I want to know at which share of Ti replaced by Nb the distance to the site's neighbours of TiB2 (P6/mmm) comes to 2.4044 Å, within 0.0001 Å. To find out, I run BEEF-vdW calculations in VASP. For this question, I am limited to 0, 4.17, 6.25 and 12.5 %.

A run at 4.17 % comes first, and it yields 2.4040 Å. That is too low, and a single run does not tell me which way to go, so I make a second run at 6.25 %. It gives 2.4046 Å. Between the neighbouring settings 4.17 % and 6.25 % the result passes 2.4044 Å, but neither of them comes within the tolerance. Of the two, 6.25 % is closer, giving 2.4046 Å. If I draw a straight line between them, it meets the target at roughly 5.6 %.